### Choosing the biaxial strain in the (100) plane that gives LaCeCd3Pb3 (P-4m2) a wanted volume per atom

We look for the biaxial strain in the (100) plane at which LaCeCd3Pb3 (P-4m2) has a volume per atom of 28.359 Å³. A deviation of up to 0.040 Å³ is accepted. The calculations use SevenNet-0 in SevenNet 0.13.0. The only settings that can be computed are -2.4, -1.2, 0, +1.2 and +2.4 %.

The first run is at -1.2 %. It gives 27.908 Å³.

At this point the value is too low. The relevant fact is that stretching a crystal usually gives it more volume. This points to +1.2 % as the next setting. The run gives 28.334 Å³. That meets the target of 28.359 Å³. No further runs are needed.